## Tuning the volume per atom of Zr2TiPtSi4 (Pm) by biaxial strain in the (100) plane

The task is to find the biaxial strain in the (100) plane for which the volume per atom of Zr2TiPtSi4 (Pm) equals 16.540 Å³, allowing 0.020 Å³. Runs are done with CHGNet 0.3.0 in the chgnet package. Possible settings for the runs: -1, 0, +1 and +2 % only.

Began at +1 % and got 16.687 Å³. -1 % next, because the value is too high and stretching a crystal usually gives it more volume. Result: 16.377 Å³. A straight line through the last two runs reaches the target at about +0.1 %. Nearest available setting is 0 %, which gives 16.534 Å³. That meets the target of 16.540 Å³ within tolerance. No further runs needed.

The runs, tabulated in the order they were performed:

| strain (%) | volume per atom (Å³) |
|---|---|
| 1 | 16.687 |
| -1 | 16.377 |
| 0 | 16.534 |